Among 12 crystals of space group Pmc2_1, which has a bulk modulus of 22.5 GPa, within 3.0 GPa? We calculate the bulk modulus for one candidate after another with PET-OMAD-S in UPET. For each candidate, the volume per atom from earlier calculations is:

| candidate | volume per atom (Å³) |
|---|---|
| ZrNbSi2 | 16.13 |
| ZrHfIn2 | 22.10 |
| LuNbSi2 | 16.83 |
| ZrTaSi2 | 16.03 |
| Zr2SiC | 14.32 |
| TaPt2Si | 15.34 |
| VPt2Si3 | 14.08 |
| Nb2SiC | 13.76 |
| HfNbSi2 | 15.88 |
| Pd2SiGe | 15.17 |
| AgAuHg2Te2I2 | 32.96 |
| ZrVSi2 | 15.19 |

The choice is guided by a trend seen in earlier results for crystals of space group Pmc2_1: a larger volume per atom mostly comes with a lower bulk modulus.

For HfNbSi2, the first candidate, the calculation gives 157.4 GPa. The value exceeds the target, so the choice moves to a larger volume per atom. AgAuHg2Te2I2 (32.96 Å³) gives 23.9 GPa. This is the required crystal. The search took two runs.